The uniaxial stress of SnPb6Se7 (I4/mmm) is to be brought to 0.89 GPa, within 0.20 GPa, by choosing the strain along [001] under uniaxial stress. The calculations use MACE with MACE-MPA-0. Calculations can be done at -2, -1, +1 and +2 % and at no other setting.

The search begins at −2 %, with a result of −2.13 GPa. It is known that more stretching needs more tensile stress. With the current value too low, the search continues at −1 %, which yields −1.00 GPa. A straight line through the two latest results crosses the target near +0.7 %. The closest available setting is +1 %, and it yields 0.89 GPa. With 0.89 GPa at +1 %, the target of 0.89 GPa is met after three runs.